The target is a change in volume per atom of 3.1 %, with a tolerance of 0.1 %, and the candidates are 10 point defects in crystals that contain arsenic. Their change in volume per atom is calculated one by one with r2SCAN in VASP. Earlier calculations give the distance to the site's neighbours for each candidate, as shown in the following table.

```
candidate    crystal structure                      defect  mean distance to neighbours (Å)
Cs2Al2As2O7               Imm2   F-doped, cell of 26 atoms                           1.8250
MoSiAs                  P4/nmm  Ge-doped, cell of 24 atoms                           2.5720
AlIn3AsP3                 P3m1                    8.33% Si                           2.5116
In3SbAsP                    Pm  Si-doped, cell of 24 atoms                           2.5615
Ga2SbAs                    R3m  Hg-doped, cell of 28 atoms                           2.6816
AlInSbAs                  P3m1                      25% Te                           2.9003
In7As4P3                    R3  Se-doped, cell of 28 atoms                           2.7502
Al2GaAs3                  Imm2  Be-doped, cell of 30 atoms                           2.2906
ZnSiAsP                     Cc  Ge-doped, cell of 32 atoms                           2.3787
In4SbAsP2                  R3m                    6.25% Sn                           2.6977
```

The choice was guided by a trend seen in earlier results for point defects in crystals that contain arsenic, namely that a larger distance to the site's neighbours mostly comes with a larger change in volume per atom. The first candidate is Ge-doped ZnSiAsP, and its change in volume per atom comes out as 0.6 %. The value falls short of the target, and the search therefore moves to a larger distance to the site's neighbours. For Se-doped In7As4P3, with a distance to the site's neighbours of 2.7502 Å, the result is 2.3 %. With the result too low, AlInSbAs with 25% Te is chosen next for its larger distance to the site's neighbours of 2.9003 Å. It gives 4.3 %. Within the three runs that were made, no crystal reached the target. The remaining window for the distance to the site's neighbours, bounded by 2.7502 Å below and 2.9003 Å above, follows from the results and from the rule that directed the search, and none of the untried candidates lies inside it. The nearest value obtained was that of Se-doped In7As4P3, 2.3 %.